### Substitution energy as a selection criterion for point defects in crystals that contain gallium

A crystal is sought among 14 point defects in crystals that contain gallium whose substitution energy lies within 0.060 eV of 1.319 eV. The candidates are calculated in turn with MACE-MPA-0+D3(BJ), run in MACE 0.3.16. Earlier calculations have already determined the change in volume per atom of each candidate. These values are listed here.

```
candidate      crystal structure                      defect  change in volume (%)
Ga3In2As4P                   R3m  Sn-doped, cell of 30 atoms                 1.581
Ga3InSe4                    P3m1  Si-doped, cell of 32 atoms                −1.946
Al4Ga2P3N3                  P3m1  In-doped, cell of 48 atoms                 0.708
GaInSeS                      R3m  Zn-doped, cell of 28 atoms                −0.981
GaTe                       P-6m2  Pb-doped, cell of 32 atoms                 1.567
Ga2CdSe4                     I-4  Bi-doped, cell of 35 atoms                 1.369
AlGa2SbP2                   P3m1  Sn-doped, cell of 24 atoms                 3.128
AlGa3O6                       R3  Pb-doped, cell of 40 atoms                 4.438
ScGaBi2O6                     R3  Cd-doped, cell of 40 atoms                −1.209
AlGaBi2O6                     R3  Sn-doped, cell of 40 atoms                −0.573
AlGa3In2SbAs5                 Cm  Cd-doped, cell of 36 atoms                −0.310
GaIn3Se4                    P3m1  Sb-doped, cell of 32 atoms                 0.741
Ga4Te3Se                   P-3m1   P-doped, cell of 48 atoms                −0.735
AlGaH6                      Imma  Sn-doped, cell of 32 atoms                 5.933
```

Among point defects in crystals that contain gallium, earlier results show a common trend: the larger the change in volume per atom, the higher the substitution energy, in most cases. This trend directs the search.

1. First, Sn-doped Ga3In2As4P is calculated, with a substitution energy of 0.915 eV.
2. The result is below the target. The next candidate should have a larger change in volume per atom, and Pb-doped AlGa3O6 (change in volume per atom 4.438 %) gives 7.049 eV.
3. The value is too high. Moving to a smaller change in volume per atom, we calculate Sn-doped AlGa2SbP2, whose change in volume per atom is 3.128 %, and obtain 1.345 eV.

With a result this close to 1.319 eV, this crystal is the one looked for, and the search is complete.